This search goes through 11 potassium-doped crystals that contain oxygen, calculating one change in volume per atom at a time with PBEsol in the unnamed code, until one comes within 0.50 % of 5.10 %. The table below collects the distance to the site's neighbours of the candidates, taken from earlier calculations.

\begin{tabular}{lrrr}
\hline
candidate & crystal structure & defect & mean distance to neighbours (Å) \\
\hline
SrSc2O4 & Cmcm & K-doped, cell of 42 atoms & 2.5989 \\
RbCOF3 & P2\_1/c & K-doped, cell of 48 atoms & 3.1321 \\
LiO & P6\_3/mmc & K-doped, cell of 32 atoms & 2.2929 \\
Sr2HfRuO6 & I4/m & K-doped, cell of 30 atoms & 2.8645 \\
BaBiO3 & C2/m & K-doped, cell of 30 atoms & 2.9067 \\
TiO2 & I4\_1/amd & K-doped, cell of 30 atoms & 2.5636 \\
SrMoO4 & I4\_1/a & K-doped, cell of 48 atoms & 2.6855 \\
Ba6NO3F2 & C2/m & K-doped, cell of 36 atoms & 2.8763 \\
SrCuO2 & Cmcm & K-doped, cell of 32 atoms & 2.7119 \\
SrO2 & Cmcm & K-doped, cell of 36 atoms & 2.6437 \\
LiNbO3 & R3c & K-doped, cell of 40 atoms & 2.5156 \\
\hline
\end{tabular}

For potassium-doped crystals that contain oxygen, a larger distance to the site's neighbours has mostly gone together with a smaller change in volume per atom in earlier results, and this helps us decide which candidate to try.

The search starts with K-doped LiO, which gives 11.08 %. The value lies above the target. We therefore choose a crystal with a larger distance to the site's neighbours, namely K-doped SrSc2O4 (2.5989 Å), which gives 0.37 %. Drawing a straight line through the previous two points, the target should be near a distance to the site's neighbours of 2.4638 Å. The nearest remaining candidate is K-doped LiNbO3, at 2.5156 Å, which gives 4.86 %. That is close enough to 5.10 %, and the search among the crystals is complete.